This search aims to identify, among 11 sheets that contain iodine, one whose band gap equals 1.527 eV within 0.100 eV. The band gap of each candidate is computed individually with PBE+D3(BJ) in GPAW. For each candidate, the mean nearest-neighbour distance has already been calculated. The values are as follows.

| candidate | form | mean nearest-neighbour distance (Å) |
|---|---|---|
| PbI2 | 2 layers | 3.240 |
| YIO | 2 layers | 2.610 |
| Zn2PI | 2 layers | 2.406 |
| AuI | 2 layers | 2.665 |
| YCI | 2 layers | 2.245 |
| Al2GeI2 | parallel, I over Ge | 2.742 |
| Hf2IBrN2 | single layer | 2.422 |
| Sb2I3Cl3 | single layer | 2.818 |
| WMoAs2I2 | 2 layers | 2.642 |
| Bi2PICl2 | single layer | 2.743 |
| Cd2I3Cl | 2 layers | 2.872 |

Among sheets that contain iodine, earlier results indicate that a larger mean nearest-neighbour distance mostly goes with a larger band gap. The search uses this as a guide.

1. The search starts with Hf2IBrN2, for which the calculation gives 1.048 eV.
2. Since the value falls short of the target, the next candidate should have a larger mean nearest-neighbour distance. The calculation for WMoAs2I2, whose mean nearest-neighbour distance is 2.642 Å, gives 0.000 eV.
3. Against the expected tendency, WMoAs2I2 takes the result further from the target. The mean nearest-neighbour distance evidently does not determine the outcome alone, and the search goes on. Because the result lies below the target, the choice falls on a crystal with a larger mean nearest-neighbour distance, namely Cd2I3Cl (2.872 Å). The calculated value is 2.089 eV.
4. Joining the last two results by a straight line places the target near a mean nearest-neighbour distance of 2.810 Å. Among the candidates left, Sb2I3Cl3 (2.818 Å) is the closest, and its calculation yields 2.435 eV.
5. The result for Sb2I3Cl3 moved away from the target, contrary to the rule of thumb, which shows that the mean nearest-neighbour distance is not the only factor. The search continues. Since the value exceeds the target, the next candidate should have a smaller mean nearest-neighbour distance. The calculation for AuI, whose mean nearest-neighbour distance is 2.665 Å, gives 1.518 eV.

The result matches the target of 1.527 eV within the tolerance, so this crystal is the one sought, found after five runs.